## Screening of crystals of space group C2/m by formation energy

Among 13 crystals of space group C2/m, one with a formation energy of -0.7723 eV/atom, within 0.1000 eV/atom, was sought. Each candidate was calculated in turn with SevenNet-l3i5 in SevenNet 0.13.0. Each candidate's mean nearest-neighbour distance, known from previous calculations, is shown in the table below.

```json
[
  {"candidate": "Sr2HfTiN4", "mean nearest-neighbour distance (Å)": 2.30},
  {"candidate": "Sr2BiSbO6", "mean nearest-neighbour distance (Å)": 2.16},
  {"candidate": "Al4Co2NiCuRu4", "mean nearest-neighbour distance (Å)": 2.52},
  {"candidate": "Co2NiSn2S2", "mean nearest-neighbour distance (Å)": 2.32},
  {"candidate": "CrWSi4", "mean nearest-neighbour distance (Å)": 2.53},
  {"candidate": "Sr2CuAuO4", "mean nearest-neighbour distance (Å)": 2.11},
  {"candidate": "HfCoNiSi2", "mean nearest-neighbour distance (Å)": 2.37},
  {"candidate": "LaGaO3", "mean nearest-neighbour distance (Å)": 2.03},
  {"candidate": "Ge3Bi2Te3Se3", "mean nearest-neighbour distance (Å)": 2.90},
  {"candidate": "CoRu5Sn6", "mean nearest-neighbour distance (Å)": 2.67},
  {"candidate": "Y2Si2S7", "mean nearest-neighbour distance (Å)": 2.24},
  {"candidate": "La2TeSO2", "mean nearest-neighbour distance (Å)": 2.43},
  {"candidate": "Ta2Nb3P5", "mean nearest-neighbour distance (Å)": 2.50}
]
```

Earlier results for crystals of space group C2/m showed that those with a larger mean nearest-neighbour distance mostly had a higher formation energy. This guided the choice of candidates. The calculation for Sr2BiSbO6, taken first, gave -2.0514 eV/atom. The result was too low. Next came Ta2Nb3P5, with a larger mean nearest-neighbour distance of 2.50 Å, which gave -0.7047 eV/atom. This crystal met the target within the tolerance, so the search ended here.